## Target bulk modulus: a search among crystals of the Cu3Au type

This workflow searches 9 crystals of the Cu3Au type for a bulk modulus of 138.5 GPa, accepting results within 5.0 GPa. Each candidate is calculated in turn with MACE-MPA-0 in MACE 0.3.16.

The candidates and their mean nearest-neighbour distance, as found in earlier calculations, are as follows.

```
candidate,mean nearest-neighbour distance (Å)
NaBi3,3.5093
La3Mg,3.6367
CaPb3,3.5008
MgPb3,3.4611
LaBi3,3.5461
FeCo3,2.5193
NiAu3,2.8487
CoTc3,2.6726
SrPb3,3.5678
```

The choice of candidate is guided by earlier results for crystals of the Cu3Au type: in these, the mean nearest-neighbour distance and bulk modulus mostly move in opposite directions, so a larger mean nearest-neighbour distance points to a lower bulk modulus.

The calculation for SrPb3, the first candidate, yields a bulk modulus of 31.1 GPa.

The last result is short of the target, so the search moves to NiAu3, which has a smaller mean nearest-neighbour distance (2.8487 Å). It returns 138.4 GPa.

This crystal meets the target of 138.5 GPa, which concludes the search after two runs.